Finding the share of Zn replaced by Cd that gives ZnCo2Si (P4/mmm) a chosen volume per atom

Here the task is to find the share of Zn replaced by Cd that brings the volume per atom of ZnCo2Si (P4/mmm) to 11.7 Å³, with a tolerance of 0.1 Å³. The runs are done with r2SCAN+rVV10 in the unnamed code. For this question I work with the settings 0, 33.3, 66.7 and 100 % only, because those are the ones at which a run can be done.

My first calculation is at 100 %. It gives 12.2 Å³.

My first run used a setting at one end of the range, and the value came out too high. That leaves settings on one side only, so I try 66.7 % next, which gives 11.8 Å³.

That meets the target 11.7 Å³ within the tolerance, and I stop.